For 10 crystals of space group R3m, the task is to find one whose Young's modulus equals 95.7 GPa within 8.0 GPa, by calculating the Young's modulus of single candidates in SevenNet with SevenNet-0.

The table below lists the volume per atom of the candidates, as determined in earlier calculations.

```
candidate   volume per atom (Å³)
CuSbSO                     18.57
Nb2MnCoSb2                 17.90
Zn2Cd2SeS3                 24.00
FeCo3Ni3                   10.54
ZnSnTeSe                   28.47
BaCaPt3O8                  14.77
AlInBiSb                   35.24
Hf2Ti2TaN5                 10.68
Hf2Ti2MoN5                 10.53
CsRbCl2O6                  20.52
```

For crystals of space group R3m, earlier results indicate that the Young's modulus is mostly lower where the volume per atom is larger. The candidates are chosen on this basis.

The search begins with Zn2Cd2SeS3, giving 51.6 GPa.

As the last result is too low, CuSbSO, with a smaller volume per atom (18.57 Å³), was calculated next and gave 23.5 GPa.

Contrary to expectation, CuSbSO gave a result further from the target, so the volume per atom cannot serve as the sole guide. Further candidates are considered. Being below the target, the result points to a smaller volume per atom. For Hf2Ti2TaN5 (volume per atom 10.68 Å³), the calculation gave 242.8 GPa.

A linear estimate from the last two points places the target near a volume per atom of 15.97 Å³. The closest remaining candidate is BaCaPt3O8, at 14.77 Å³, which yielded 96.5 GPa.

This crystal reproduces 95.7 GPa within the tolerance and is therefore the one that was looked for.